Calculations with WC in SIESTA were used to find, among 11 crystals of space group I4mm, one whose formation energy is -2.5574 eV/atom, within 0.1000 eV/atom. One candidate was calculated at a time.

Below, each candidate is given with its mean atomic mass, which was known in advance.

| candidate | mean atomic mass (u) |
|---|---|
| TaSbSe5 | 99.7 |
| Ni6SbS2 | 59.8 |
| Ni4Pd3SiGe4 | 72.7 |
| Ni6SbSe2 | 70.2 |
| TaVO5 | 44.6 |
| HfWO5 | 63.2 |
| TaNbO5 | 50.6 |
| TaNb3Zn2Ge4Sb2 | 93.7 |
| LaRhGe3 | 91.9 |
| TaNb3In2Ge4Sb2 | 101.9 |
| TaNb3Ge4Bi2Sb2 | 117.6 |

In the search, use was made of earlier results for crystals of space group I4mm, which show that a higher formation energy is mostly found together with a higher mean atomic mass.

For TaSbSe5, the first candidate, the formation energy came out as 0.1181 eV/atom. The result exceeded the target, and TaVO5, whose mean atomic mass was 44.6 u, was chosen for its lower mean atomic mass. It gave -2.5018 eV/atom. This agrees with the target of -2.5574 eV/atom within the tolerance, and the search was concluded with this crystal. In total, two runs were made.